Problem: which of the 14 crystals of three elements has a minimum direct gap of 1.41 eV, to within 0.10 eV? The minimum direct gap is calculated with r2SCAN in the unnamed code, one candidate at a time. Earlier calculations give the formation energy of each candidate, listed below.

| candidate | formation energy (eV/atom) |
|---|---|
| Cd2PbSe3 (P3m1) | −0.636 |
| Ta2MoO8 (Cmm2) | −2.691 |
| LaScO3 (I4/mcm) | −3.793 |
| Ca2PN3 (Cmce) | −1.330 |
| HfTiS4 (P-4m2) | −1.329 |
| VTlO3 (Pbcm) | −2.102 |
| CsGeBr3 (Pnma) | −1.309 |
| ZnHgS2 (P3m1) | −0.573 |
| PbZrO3 (P4mm) | −2.710 |
| Ga3SbN4 (Cm) | −0.102 |
| Sc6TeO12 (R-3) | −3.342 |
| BaPtS3 (P6_3/mmc) | −1.203 |
| CaZrO3 (cubic perovskite) | −3.400 |
| Cd2TeSe (I-42d) | −0.658 |

Earlier results suggest that, for crystals of three elements, a higher formation energy usually comes with a smaller minimum direct gap, so we choose accordingly.

The first candidate is Sc6TeO12. Its minimum direct gap comes out at 4.31 eV. Too high, so Cd2PbSe3 is tried next, with its higher formation energy of −0.636 eV/atom. Result: 1.39 eV. The result agrees with the target of 1.41 eV within the tolerance, so this is the crystal sought.